# Screening crystals of space group I4/mmm for a chosen density

We have 10 crystals of space group I4/mmm, and we want the one whose density comes to 8.676 g/cm³, give or take 0.200 g/cm³. Each candidate gets its own PBEsol calculation in ABINIT 10.8.3. For every candidate we already know the mean atomic mass, listed below.

```
candidate	mean atomic mass (u)
BaIr2P2	116.7
CuSn2	100.3
YSc2N3	36.8
ScNbSi4	41.7
Li2MgTa2O7	42.7
AuSn2	144.8
AgSn2	115.1
HfPd2Si2	89.5
Sr2ZnN2	53.7
Ti2Ag	67.9
```

We can use a trend from earlier results: among crystals of space group I4/mmm, the mean atomic mass and the density mostly rise together. So when the density should be higher, we pick a candidate whose mean atomic mass is higher.

We start with AuSn2, and its density comes out as 10.475 g/cm³.

The result exceeds the target, so a lower mean atomic mass is needed. BaIr2P2 has 116.7 u and gives 9.917 g/cm³.

Linearly, the last two results point to a mean atomic mass near 54.2 u. The closest candidate still open is Sr2ZnN2 at 53.7 u, which gives 4.824 g/cm³.

The linear estimate from the last two results is a mean atomic mass of about 101.3 u. We take CuSn2 (100.3 u), the closest one left, and get 7.978 g/cm³.

If we draw a straight line through the last two points, the target sits near a mean atomic mass of 110.6 u. The nearest remaining candidate is AgSn2, at 115.1 u, which gives 8.338 g/cm³.

One thing to write down before we move on: this search finished without a hit. The rule we searched by and the numbers so far both point to a mean atomic mass between 115.1 u and 116.7 u, yet none of the candidates left untried has one in that range. Of everything we ran, AgSn2 came closest, at 8.338 g/cm³.